A crystal with the wanted shear modulus among crystals of space group P-1 that contain oxygen

Question: which of 9 crystals of space group P-1 that contain oxygen has a shear modulus of 43.64 GPa, within 4.00 GPa? The shear modulus is calculated for one candidate at a time, with PET-MAD-S 1.6 in UPET.

From previous calculations, the volume per atom of each candidate is listed below.

```
candidate	volume per atom (Å³)
LuTa4AgO12	13.5
LuAgSb4O12	13.7
HfSiGePbO8	10.8
HfWSiGeO8	10.1
LuNb4AgO12	17.3
LuAgAs4O12	13.9
VCdBiO6	13.3
ZrHfSiGeO8	10.6
V2GaInO8	10.5
```

Choice of candidate uses a trend from earlier results: among crystals of space group P-1 that contain oxygen, those with a larger volume per atom mostly have a lower shear modulus. Beginning with HfWSiGeO8 gives 151.69 GPa. The result is above target. Next comes LuAgSb4O12, whose volume per atom is larger at 13.7 Å³, and it gives 49.91 GPa. The last two results, joined by a straight line, point to a volume per atom of about 13.9 Å³. Taking LuAgAs4O12, at 13.9 Å³, gives 27.51 GPa. Stopping here. Between 13.7 Å³ and 13.9 Å³ is where the volume per atom of the wanted crystal should be, judging by the results and the search rule, yet every remaining candidate falls outside that range. LuAgSb4O12 came closest, with 49.91 GPa. The target was 43.64 GPa.